### Looking through crystals that contain hafnium for a given Fermi velocity

Which of these 9 crystals that contain hafnium has a Fermi velocity of 2.18 ×10⁵ m/s, within 0.20 ×10⁵ m/s? I answered this with PW91 calculations in SIESTA 5.4.2, one candidate after another. The geometries come from an earlier relaxation with PBEsol. Each candidate is listed with its mean atomic mass, known beforehand.

| candidate | structure | mean atomic mass (u) |
|---|---|---|
| HfNbN2 | P4/mmm | 74.9 |
| HfWN2 | P-6m2 | 97.6 |
| HfWC | P3m1 | 124.8 |
| HfWN2 | P4/mmm | 97.6 |
| HfCr | WC type | 115.2 |
| HfV | WC type | 114.7 |
| HfCo2Cu | P3m1 | 90.0 |
| HfWCN | P3m1 | 97.1 |
| ZrHf | WC type | 134.9 |

I rely on a trend seen in earlier results for crystals that contain hafnium: those with a higher mean atomic mass mostly have a lower Fermi velocity.

The first candidate is HfWCN, and its Fermi velocity comes out as 3.67 ×10⁵ m/s.

The result is too high. Next is HfV, whose mean atomic mass is higher at 114.7 u, and it gives 2.41 ×10⁵ m/s.

Going by a straight line through the last two results, the target lies near a mean atomic mass of 117.9 u. The closest remaining candidate is HfCr, at 115.2 u, which gives 3.29 ×10⁵ m/s.

With HfCr the value went the wrong way, contrary to the rule of thumb. The mean atomic mass alone does not decide it, and I go on. To bring the value down I go to a higher mean atomic mass: HfWC at 124.8 u gives 2.23 ×10⁵ m/s.

So this is the one, found after four runs.